Which of these 9 crystals that contain hafnium reaches a longitudinal speed of sound of 4.638 km/s (within 0.100 km/s)? We check one candidate after another with SevenNet-l3i5 calculations in SevenNet.

We already have the mean atomic mass for each candidate, so we list it here:

```
candidate    structure  mean atomic mass (u)
Hf2Ag             Cmmm                154.95
Hf2SiGeO8         C2/m                 48.81
HfTi2CN2         P-3m1                 52.37
Hf3Ge3N8          R-3m                 61.82
Zr3HfZn4O12         R3                 45.28
HfNbCN            P3m1                 74.35
Sr2HfTiO6         Amm2                 49.76
ZrHf6TiN8           Cm                 82.63
HfVNi2          P4/mmm                 86.70
```

To choose among the candidates, we lean on earlier results for crystals that contain hafnium. In those, a higher mean atomic mass mostly came with a lower longitudinal speed of sound.

Starting with HfTi2CN2, we get 7.170 km/s. To bring the value down, we choose a crystal with a higher mean atomic mass, namely Hf2Ag (154.95 u). The result is 3.256 km/s. The result is below the target, so we move to a lower mean atomic mass and try HfVNi2, at 86.70 u. It gives 4.626 km/s. The result falls inside the tolerance, so this crystal is the one we were after.